# Finding the biaxial strain in the (0001) plane that gives AlInAs2 (R3m) the wanted mean nearest-neighbour distance

I want to know at which biaxial strain in the (0001) plane the mean nearest-neighbour distance of AlInAs2 (R3m) comes to 2.5161 Å, within 0.0010 Å. To find out, I run PBEsol calculations in Quantum ESPRESSO. For this question, I am limited to -1, 0, +1 and +2 %.

I begin at 0 %, which gives 2.4991 Å. My result is too low at this point. Since stretching a crystal usually moves its atoms apart, the next setting should be +2 %. It gives 2.5159 Å. This is within the tolerance, so the search ends here.